I need the biaxial strain in the (100) plane at which La2CuRuSb4 (P-4m2) has an in-plane stress of 0.659 GPa, with a tolerance of 0.090 GPa. To find it I ran PBE calculations in VASP at several settings. I can run the calculation at -1, -0.5, +0.5 and +1 % and at no other setting.

A first calculation at -1 % yields -0.971 GPa. The value so far is too low. Since more stretching needs more tensile stress, I moved to +0.5 %, which gave 0.467 GPa.

Closer, but still short of the target. Going further, to +1 %, gives 0.933 GPa. The search ends without a match. Between the neighbouring settings +0.5 % and +1 % the result crosses 0.659 GPa, but neither run is within tolerance. I record +0.5 % as the closest, with 0.467 GPa, and estimate by straight-line interpolation that 0.659 GPa would be reached at about +0.71 %.

The complete run log, in order of execution, is as follows.

```
strain (%)  in-plane stress (GPa)
-1                         -0.971
0.5                         0.467
1                           0.933
```